Which of 9 crystals that contain aluminium has a maximum zone-centre phonon frequency without LO shift of 1174 cm⁻¹, within 20 cm⁻¹? To answer this, PBEsol calculations are run in VASP on one candidate after another. The bulk modulus of each candidate, known from earlier calculations, is listed in the table below.

```
candidate              bulk modulus (GPa)
LiAlSn (half-Heusler)                  48
AlGaB2N4 (P3m1)                       249
Al3CoNiRh (P4mm)                      190
ScAl2InSe6 (R3)                        73
Al2AsP (R-3m)                          98
AlInO3 (C2/m)                         156
Al3InSb2As2 (P-4m2)                    58
Al2GaSb2P (Cm)                         62
TiAlCu (P3m1)                         115
```

Among crystals that contain aluminium, earlier results show that those with a higher bulk modulus mostly also have a higher maximum zone-centre phonon frequency without LO shift. This trend guided the choice of candidates.

The search begins with LiAlSn, for which the calculation gives 281 cm⁻¹. As this is below the target, the next candidate is Al3CoNiRh, whose bulk modulus of 190 GPa is higher. Its calculation yields 397 cm⁻¹. With the result too low, AlGaB2N4 is chosen next for its higher bulk modulus of 249 GPa. It gives 1183 cm⁻¹. Since this lies within the tolerance, the crystal in question is the one sought, and the search stops after three runs.